Which of 10 point defects in crystals that contain tungsten has a change in volume per atom of 1.10 %, within 0.10 %? The change in volume per atom is calculated with SevenNet-0+D3(BJ) in SevenNet, one candidate at a time.

The table below lists the candidates together with their distance to the site's neighbours, as obtained in earlier calculations.

```json
[
  {"candidate": "WMoTeS3", "crystal structure": "P3m1", "defect": "16.7% As", "mean distance to neighbours (Å)": 2.563},
  {"candidate": "WS2", "crystal structure": "P6_3/mmc", "defect": "Sn-doped, cell of 24 atoms", "mean distance to neighbours (Å)": 2.746},
  {"candidate": "W3MoSe6S2", "crystal structure": "P3m1", "defect": "16.7% Br", "mean distance to neighbours (Å)": 2.608},
  {"candidate": "W4TeS7", "crystal structure": "P3m1", "defect": "P-doped, cell of 36 atoms", "mean distance to neighbours (Å)": 2.443},
  {"candidate": "WMo3S8", "crystal structure": "P-6m2", "defect": "8.33% Re", "mean distance to neighbours (Å)": 2.397},
  {"candidate": "WMoSeS3", "crystal structure": "P3m1", "defect": "I-doped, cell of 24 atoms", "mean distance to neighbours (Å)": 2.756},
  {"candidate": "W2Se3S", "crystal structure": "P-6m2", "defect": "Te-doped, cell of 36 atoms", "mean distance to neighbours (Å)": 2.724},
  {"candidate": "WTeSe", "crystal structure": "P6_3mc", "defect": "Sb-doped, cell of 24 atoms", "mean distance to neighbours (Å)": 2.714},
  {"candidate": "WMo3SeS7", "crystal structure": "P3m1", "defect": "I-doped, cell of 48 atoms", "mean distance to neighbours (Å)": 2.745},
  {"candidate": "WMoTe2S2", "crystal structure": "P3m1", "defect": "As-doped, cell of 36 atoms", "mean distance to neighbours (Å)": 2.541}
]
```

In earlier results for point defects in crystals that contain tungsten, the distance to the site's neighbours and the change in volume per atom mostly rise together: a larger distance to the site's neighbours is accompanied by a larger change in volume per atom. The choice of candidates follows this trend.

A first calculation is made for I-doped WMoSeS3, giving 1.99 %. Since the result is too high, a smaller distance to the site's neighbours is required. The candidate Sb-doped WTeSe (2.714 Å) gives 0.84 %. A straight line through the last two results puts the target at a distance to the site's neighbours of about 2.723 Å. Of the remaining candidates, Te-doped W2Se3S comes nearest (2.724 Å) and gives 1.09 %. The search is ended here, since this crystal is the one sought. It was found after three runs.